## Selection of a crystal with a target longitudinal speed of sound from crystals of space group P6/mmm

Which of 11 crystals of space group P6/mmm has a longitudinal speed of sound of 8.991 km/s, within 0.200 km/s? The candidates are calculated one by one with PBE in VASP 6.6.1. Earlier calculations provide the mean nearest-neighbour distance for each candidate, as given in the following table.

\begin{tabular}{lr}
\hline
candidate & mean nearest-neighbour distance (Å) \\
\hline
ZrB2 & 2.070 \\
WO3 & 1.919 \\
HfBe5 & 2.234 \\
TaB2 & 2.008 \\
MgB2 & 2.017 \\
Li3N & 2.016 \\
MnB2 & 1.903 \\
HfB2 & 2.049 \\
VB2 & 1.920 \\
CaCu5 & 2.584 \\
WS3 & 2.346 \\
\hline
\end{tabular}

The choice is guided by earlier results for crystals of space group P6/mmm, in which those with a larger mean nearest-neighbour distance mostly have a lower longitudinal speed of sound.

1. The first candidate is CaCu5, whose longitudinal speed of sound comes out as 4.735 km/s.
2. With the value too low, ZrB2 is chosen next for its smaller mean nearest-neighbour distance of 2.070 Å. Its result is 9.509 km/s.
3. As the value exceeds the target, the next candidate is chosen with a larger mean nearest-neighbour distance. This is HfBe5 (2.234 Å), which yields 6.868 km/s.

The search ends here without a match. Taken together with the guiding rule, the results so far place the mean nearest-neighbour distance of the wanted crystal between 2.070 Å and 2.234 Å, yet none of the untried candidates falls in this interval. The closest result, obtained after three runs, was that of ZrB2, at 9.509 km/s.